A crystal with a set volume per atom, sought among crystals that contain titanium

Using PBE+U in VASP, we calculate the volume per atom of one candidate after another from 15 crystals that contain titanium until one comes within 0.2 Å³ of 13.5 Å³. The candidates, with their known mean atomic mass, are listed in the following table.

```
candidate,structure,mean atomic mass (u)
Sr4Ti2CrO10,I4/mmm,38.72
ZrTiSn2O6,Fm-3m,47.25
Ti3VTl2O9,C2/m,49.82
EuTi4Fe8,I4/mmm,60.78
Cs2TiMn3F12,R-3m,39.25
Ti2CoNiO6,R3,30.94
Cs2Ti4Cr2O13,C2/m,36.63
Ti2Mn3CoO8,I2_12_12_1,31.96
NaTi4Co3O12,Immm,29.16
Eu2HfTiO6,Fm-3m,62.63
Li3TiFe4O8,P-1,26.25
Sr2Ti2MnO7,P-42_1m,36.49
Ti2Mn2O7,C2/m,28.87
Ca2TiTaO6,P4/mmm,40.50
Ti2FeAs2O10,P2_1/c,30.76
```

Since earlier results for crystals that contain titanium show the volume per atom mostly to be larger when the mean atomic mass is higher, the candidates are chosen with this in mind.

We start with NaTi4Co3O12. Its volume per atom is 10.4 Å³. The result is below the target. We therefore move to a higher mean atomic mass and take ZrTiSn2O6 (47.25 u), which gives 13.5 Å³. This meets the target: ZrTiSn2O6 gives 13.5 Å³, found after two runs.